We ask at which strain along a shortest lattice vector under uniaxial stress the film height of Ge2PBr (single layer) reaches 8.608 Å, within 0.005 Å, and answer this with PET-OMat-S calculations in UPET 0.3.1. Runs are available at -2.4, -1.2, 0, +1.2 and +2.4 % and at no other settings.

At 0 %, the starting point, the result is 8.634 Å. The result is above the target, but from one run the direction to take is unclear. A run at -1.2 % gives 8.662 Å. A straight line through the last two runs reaches the target at about +1.1 %. The nearest available setting is +1.2 %, which gives 8.609 Å. This is close enough to 8.608 Å to satisfy the tolerance, and the search stops at this point.